### Finding the biaxial strain in the (0001) plane that gives Sr3P2O8 (R-3m) a target minimum direct gap

The aim is to find the biaxial strain in the (0001) plane at which Sr3P2O8 (R-3m) has a minimum direct gap of 7.618 eV (tolerance 0.006 eV). Calculations were run with mBJ in VASP. The calculations use structures previously relaxed with a different method, LDA. The available settings are limited to -0.8, 0, +0.8 and +1.6 %.

The first run, at +1.6 %, gives 7.574 eV. An undershoot at the very first run, which used the outermost setting, leaves a single direction open. Moving one step in that direction, to +0.8 %, gives 7.603 eV. Moving further in the same direction, to 0 %, gives 7.631 eV. The search ends without a match. The target of 7.618 eV lies between the results for 0 % and +0.8 %, which are neighbours among the available settings, yet both are outside the tolerance. 0 % comes closest with 7.631 eV. Interpolating linearly gives roughly +0.37 %.